## Finding the share of Ca replaced by Cd that gives CaCO3 (Pnma) the wanted effective electron mass

I want to know at which share of Ca replaced by Cd the effective electron mass of CaCO3 (Pnma) comes to 0.881 mₑ, within 0.050 mₑ. To find out, I run r2SCAN calculations in VASP. For this question, I am limited to 0, 25, 50, 75 and 100 %.

The first run, at 50 %, gives 0.770 mₑ. Since the result lies below the target and one run says nothing about the direction, I add a run at 75 %, which gives 0.691 mₑ.

A linear estimate based on the last two runs gives about 15 %. Since 25 % is the nearest setting available, I run it and find 1.003 mₑ. Between the neighbouring settings 25 % and 50 % the result passes 0.881 mₑ, but neither of them comes within the tolerance. Of the two, 50 % is closer, giving 0.770 mₑ. If I draw a straight line between them, it meets the target at roughly 38 %.